# Searching crystals that contain germanium for a chosen band gap

We have 10 crystals that contain germanium and want one whose band gap is 3.159 eV, plus or minus 0.100 eV. One candidate at a time, we calculate it with r2SCAN+D3(BJ) in VASP 6.6.1. Before these calculations, the crystal structures had already been relaxed with PBEsol. We start with the mean atomic mass, which is known for all of them.

```
candidate            mean atomic mass (u)
Mg2Ag4SiGeTe8 (C2)                 100.10
Cs2GePbBr6 (P4/mmm)                102.51
Ge5PbC6 (P3m1)                      53.53
Li2CdGeO4 (Pmn2_1)                  32.86
Ge2SeS3 (C2)                        53.40
La5Ge3 (P6_3/mcm)                  114.05
Ge2Se3S (C2)                        69.04
SiGeO4 (I4_1md)                     27.45
SiGeSn (C2/m)                       73.14
GeO2 (P3_221)                       34.88
```

For crystals that contain germanium, the mean atomic mass and the band gap have mostly moved in opposite directions in earlier results: a higher mean atomic mass, a smaller band gap. That tells us where to look next.

1. Let's begin with Mg2Ag4SiGeTe8. Its band gap is 0.680 eV.
2. The result is below the target, so we pick a crystal with a lower mean atomic mass, namely Ge2SeS3 at 53.40 u, and get 2.381 eV.
3. If we draw a straight line through the last two points, the target sits at a mean atomic mass near 32.04 u. The closest remaining candidate is Li2CdGeO4, at 32.86 u, which gives 3.125 eV.

This is close enough to the target of 3.159 eV, so the search can stop with this crystal.